### Determination of the share of Co replaced by Zn that gives Co (hcp) a specified lattice parameter c

The objective is a lattice parameter c of 3.9794 Å for Co (hcp), to within 0.0010 Å, by adjusting the share of Co replaced by Zn. Each run is a PBEsol calculation in the unnamed code. Only the following settings can be evaluated: 0, 2.78, 4.17 and 6.25 %.

The starting point is 6.25 %. The result there is 3.9889 Å. The opening run was placed at the end of the range and returned a value above the target. This leaves candidate settings on one side only. The run at 2.78 % follows and yields 3.9800 Å. The result agrees with the target of 3.9794 Å within the tolerance, so no further runs are needed.